The task: find the pressure that gives RbNbF3 (cubic perovskite) a density of states near the Fermi level of 1.00 states/eV per atom, within 0.01 states/eV per atom. We calculate with PBEsol in SIESTA. The crystal structures come from an earlier relaxation with PBE. We restrict the search to the settings we can compute, which are 0, 4, 8, 12 and 16 GPa.

At 0 GPa the calculation gives 1.22 states/eV per atom. The first run used a setting at one end of the range and gave a value that is too high. Only settings on one side remain. The next run therefore uses 4 GPa, which gives 1.13 states/eV per atom. The last two runs give a linear estimate of about 9.8 GPa. We choose 8 GPa, the closest setting, and find 1.06 states/eV per atom. The linear estimate from the last two runs is about 11.4 GPa. The nearest setting we can use is 12 GPa. The result is 1.00 states/eV per atom. That is close enough to 1.00 states/eV per atom, and we stop here after four runs.